Target: a strain normal to the plane of 0.4 % for Si11Ge5 (Pm), with a tolerance of 0.1 %. We vary the biaxial strain in the (010) plane and calculate each case with r2SCAN in VASP 6.6.1. Only -2, -1, +1 and +2 % are possible settings for a run here.

At +1 % the result is -0.4 %.

We are too low at the moment. We know that a crystal that is stretched in a plane usually gets thinner across it. That points to -1 %, which gives 0.4 %. This is close enough to 0.4 %, within the tolerance. The search ends after two runs.